At which pressure does the mean nearest-neighbour distance of Ta3SeI7 (P6_3mc) come to 2.7041 Å, within 0.0030 Å? Runs with PBE+D3(BJ) in the unnamed plane-wave code were made to find out. The set of settings was fixed in advance at 0, 2, 4 and 8 GPa, so runs could be made at these values only.

The run at 0 GPa came first and gave 2.7361 Å.

The result up to this point was too high, and pressure usually brings the atoms closer together. The search therefore went on with 4 GPa, which gave 2.7036 Å.

The value lay within the tolerance, which ended the search.